Finding a given minimum direct gap among crystals that contain indium

The aim is to identify, among 10 crystals that contain indium, a crystal with a minimum direct gap of 0.937 eV within 0.050 eV, calculating the minimum direct gap of one candidate after another with RPBE in ABINIT. The geometries are taken from an earlier relaxation carried out with PBEsol. For each candidate, the table gives the mean atomic mass, which is known in advance.

| candidate | structure | mean atomic mass (u) |
|---|---|---|
| InP | wurtzite | 73 |
| ZnAlInO4 | R3m | 39 |
| InAlN2 | R3m | 42 |
| Al3InN4 | P3m1 | 31 |
| ScZnInO4 | R3m | 41 |
| Sc3InN4 | P-6m2 | 38 |
| Y2Sc3InN6 | P3m1 | 43 |
| Ga2InAs3 | I-4m2 | 80 |
| InGaZnO4 | R3m | 45 |
| Ga3InN4 | P3m1 | 48 |

Among crystals that contain indium, a higher mean atomic mass has generally gone together with a smaller minimum direct gap in earlier results, which helps to decide which candidate to try.

The crystal Al3InN4 comes first, and its minimum direct gap turns out to be 1.555 eV. The value is too high, which points to a higher mean atomic mass. The next choice, Ga3InN4 at 48 u, yields 0.901 eV. This meets the target of 0.937 eV within the tolerance, so this crystal is the match, after two runs.